Finding the biaxial strain in the (001) plane that gives HfO2 (P4_2/nmc) its wanted strain normal to the plane

At which biaxial strain in the (001) plane does the strain normal to the plane of HfO2 (P4_2/nmc) reach 0.43 %, within 0.08 %? Calculations with PBE in VASP answer this. Only the settings -2, -1, +1 and +2 % are available for a run, and the search stays within them.

The search begins at -2 %, which gives 0.95 %.
So far the value is too high. We know that a crystal that is stretched in a plane usually gets thinner across it. This points to +1 % as the next setting, and it yields -0.38 %.
The last two runs, joined by a straight line, point to about -0.8 %. At -1 %, the nearest available setting, we find 0.44 %.
That is close enough to the target of 0.43 %, and the search ends here.